Screening crystals of four elements for a specified maximum zone-centre phonon frequency without LO shift

To find a crystal with a maximum zone-centre phonon frequency without LO shift of 358 cm⁻¹, within 30 cm⁻¹, among 11 crystals of four elements, the candidates are calculated successively with PET-OMat-S in UPET.

The candidates, together with their mean nearest-neighbour distances from earlier calculations, are listed below.

```
candidate,structure,mean nearest-neighbour distance (Å)
FeNi3PdPt3,P-4m2,2.60
BaTiCuH6,F-43m,1.99
Al4CoNiPt2,I4mm,2.54
MnAl2FeSn2,P-4m2,2.60
RbLaV2O6,Fm-3m,2.13
MnCoNiGe,F-43m,2.50
ZrHfWN3,Imm2,2.20
CaV4CuO12,P-1,1.78
TiTaNb2N4,P4mm,2.19
VCrCl2F6,Fm-3m,2.18
SrMgTa2N4,I-4m2,2.19
```

Among crystals of four elements, a larger mean nearest-neighbour distance has in earlier results mostly gone together with a lower maximum zone-centre phonon frequency without LO shift. The search draws on this tendency. MnAl2FeSn2 is calculated first and gives 303 cm⁻¹. The result lies below the target. A candidate with a smaller mean nearest-neighbour distance is therefore selected, namely Al4CoNiPt2, at 2.54 Å, and its calculation yields 341 cm⁻¹. This identifies the crystal sought, and the search concludes after two runs.